## Search over biaxial strain in the (001) plane for a target in-plane stress of MgZnSiO4 (Imma)

To find out which biaxial strain in the (001) plane brought the in-plane stress of MgZnSiO4 (Imma) to 1.298 GPa (within 0.300 GPa), I did a series of calculations in MACE with MACE-MPA-0. I was limited to runs at -1.6, -0.8, +0.8 and +1.6 %, so no intermediate settings were tried.

The starting point was +1.6 %, and the run there gave 2.846 GPa. With the result too high, I used the fact that more stretching needs more tensile stress to pick the side of the next step. +0.8 % gave 1.475 GPa. With that run inside the tolerance, the search was complete after two runs.